For AlCuO2 (R-3m), the strain along [0001] under uniaxial stress is sought at which its volume per atom comes to 10.056 Å³, within 0.010 Å³, by means of LAK calculations performed with VASP. Calculations are available only at -2, -1, 0, +1 and +2 %, so the answer can be given only in terms of these settings.

At 0 %, the initial run produces 10.165 Å³. It is established that stretching a crystal usually gives it more volume. As the value found up to this point is too high, the search continued at −2 %, where the calculation gave 10.055 Å³. This falls within the tolerance around the target of 10.056 Å³, so the search closes after two runs. Between the runs already made, the value of exactly 10.056 Å³ would be reached at roughly −1.98 %, according to an interpolation.